A uniaxial stress of 1.2 GPa, within 0.2 GPa, was sought for Ni2SiGe (Pmn2_1) by varying the strain along [100] under uniaxial stress. All runs were performed with PBE in VASP. Only the values -2, -1, +1 and +2 % can be sampled in the calculations.

The search was begun at +2 %, where 2.2 GPa was obtained. Because more stretching needs more tensile stress, a value that is too high indicates on which side the next setting should lie. Accordingly, -1 % was tried, with a result of -0.9 GPa.

A straight line through the last two runs reaches the target at about +1.0 %. The nearest available setting, +1 %, gave 1.2 GPa. This lies within the tolerance, and the search was ended after three runs.